This page records a search among 15 hafnium-doped crystals for a substitution energy of 0.98 eV, with a tolerance of 0.09 eV. Each candidate is calculated in turn with PBE in GPAW. From previous calculations, the change in volume per atom of each candidate is as follows.

| candidate | crystal structure | defect | change in volume (%) |
|---|---|---|---|
| LiSc2Ga2 | P4/mbm | Hf-doped, cell of 30 atoms | -0.67 |
| CaPt2 | cubic Laves | Hf-doped, cell of 24 atoms | -1.09 |
| ZrTiN2 | R-3m | Hf-doped, cell of 28 atoms | 1.65 |
| TaB2 | P6/mmm | Hf-doped, +0.75% biaxial strain in the (0001) plane, cell of 24 atoms | 0.57 |
| WSiGe | I4mm | Hf-doped, cell of 27 atoms | 1.80 |
| CaBe2Ge2 | P4/nmm | Hf-doped, cell of 40 atoms | -1.48 |
| BaNaP6 | Cm | Hf-doped, cell of 32 atoms | 0.20 |
| Ta5NbC6 | P2/m | Hf-doped, cell of 24 atoms | 0.89 |
| ZrCuSiAs | P4/nmm | Hf-doped, cell of 32 atoms | -0.12 |
| Li2TaNbS6 | Pmc2_1 | Hf-doped, cell of 40 atoms | 0.11 |
| Li | bcc | Hf-doped, cell of 54 atoms | -0.97 |
| Zr2HCl | P-4m2 | Hf-doped, cell of 32 atoms | -0.09 |
| ZrC | rock salt | Hf-doped, cell of 32 atoms | -0.17 |
| Ba3N | P6_3/mcm | Hf-doped, cell of 24 atoms | -4.05 |
| Zr2BC | R-3m | Hf-doped, cell of 28 atoms | -0.22 |

Earlier results for hafnium-doped crystals show that those with a larger change in volume per atom mostly have a lower substitution energy, which guides the choice.

For Hf-doped ZrC, the first candidate, the calculated substitution energy is -0.07 eV. This is below the target, so we move to a crystal with a smaller change in volume per atom, namely Hf-doped CaBe2Ge2 (-1.48 %), which gives 1.49 eV. From a straight line through the last two results, the change in volume per atom we want is about -1.05 %. The nearest remaining candidate is Hf-doped CaPt2 (-1.09 %), giving 1.00 eV. This is the crystal we were looking for, so the search ends here.